**Dependence of the in-plane stress of Sb2TeSe2 (R3m) on biaxial strain in the (0001) plane**

Target: in-plane stress of Sb2TeSe2 (R3m) equal to 0.7 GPa (tolerance 0.2 GPa). Varied: biaxial strain in the (0001) plane. Method: PBE+D3(BJ), CP2K. No runs are provided outside the set -2, -1, +1 and +2 %.

The first run, at −1 %, gives −0.9 GPa.

The current value is too low. Since more stretching needs more tensile stress, the next setting is +2 %, which gives 1.6 GPa.

From the last two points, a straight line predicts the target at about +0.9 %. Running at +1 %, the nearest available value, gives 0.8 GPa.

This value meets the target within the tolerance, and the search is finished after three runs.